Finding the strain along [100] under uniaxial stress that gives MgZn4CdO6 (Cm) a target volume per atom

I wanted to find the strain along [100] under uniaxial stress at which the volume per atom of MgZn4CdO6 (Cm) reaches 12.490 Å³, within 0.004 Å³, using PBEsol calculations in VASP 6.6.1. In this setup, runs are possible only at -1.5, -0.75, 0, +0.75 and +1.5 %.

Starting point: 0 %, result 12.512 Å³.

The last value was too high. Because stretching a crystal usually gives it more volume, I chose −1.5 % for the next run, and it gave 12.466 Å³.

From a straight line through the last two runs I expected the target near −0.72 %. The run at −0.75 %, the nearest setting, gave 12.489 Å³.

The result lies within the tolerance of the target, so no further runs are needed.

I summarize the runs in the table that follows, keeping the order in which they were run.

| strain (%) | volume per atom (Å³) |
|---|---|
| 0 | 12.512 |
| −1.5 | 12.466 |
| −0.75 | 12.489 |